A crystal with the wanted maximum zone-centre phonon frequency without LO shift among crystals that contain yttrium

Among 11 crystals that contain yttrium, I'm looking for one whose maximum zone-centre phonon frequency without LO shift comes to 777 cm⁻¹, within 20 cm⁻¹. Method: PBEsol in the unnamed plane-wave code, one candidate per run.

Earlier calculations give the bulk modulus of every candidate, listed below.

```
candidate      structure  bulk modulus (GPa)
YGa2InN4            P3m1              142.06
YAl4N5            I4/mmm              210.81
Y2Sc5InN8         P4/mmm              194.40
YSc2AlN4              Cm              183.63
LaYSe3              Pnma               57.47
Y2GaN3              P3m1              123.11
Y2S3               P-3m1               72.64
YPt6B2            P6/mmm              201.35
Y3ScGa4In4N12       P3m1              184.38
Y2Al3SiSn             Cm               81.27
YGaN2               R-3m              186.55
```

Earlier results for crystals that contain yttrium show that those with a higher bulk modulus mostly have a higher maximum zone-centre phonon frequency without LO shift as well. That guides which candidate to try.

Candidate 1 is Y2S3, with a maximum zone-centre phonon frequency without LO shift of 308 cm⁻¹.

Too low. Going to a higher bulk modulus, I picked YPt6B2 (201.35 GPa), which gives 651 cm⁻¹.

That's too low, so next is a crystal with a higher bulk modulus: YAl4N5, at 210.81 GPa. It gives 831 cm⁻¹.

Nothing found after three runs. The goal was 777 cm⁻¹, and the results point to a bulk modulus somewhere between 201.35 GPa and 210.81 GPa. No candidate left to try sits in that range. The nearest value came from YAl4N5, with 831 cm⁻¹.